The share of S replaced by Se that gives ZrHf2S6 (single layer) a chosen lattice parameter b

Here, PBEsol calculations in VASP locate the share of S replaced by Se that gives ZrHf2S6 (single layer) a lattice parameter b of 9.8237 Å to within 0.0100 Å. Only the settings 0, 16.7, 58.3, 91.7 and 100 % are available for this search.

The initial setting is 0 %, and the result is 9.5314 Å. The first result, from a setting at the end of the range, lies below the target. The remaining settings all lie on one side, and the search picks 16.7 % from them. This run returns 9.5756 Å. Continuing the same way, the search tries 58.3 %, which yields 9.6967 Å. The step went the right way and stopped short, so the run at 91.7 %, further along, follows and gives 9.7992 Å. By a linear estimate from the last two runs, the target lies at about 99.7 %. At the nearest setting, 100 %, the result is 9.8264 Å. This result is close enough to 9.8237 Å, and the search ends after five runs.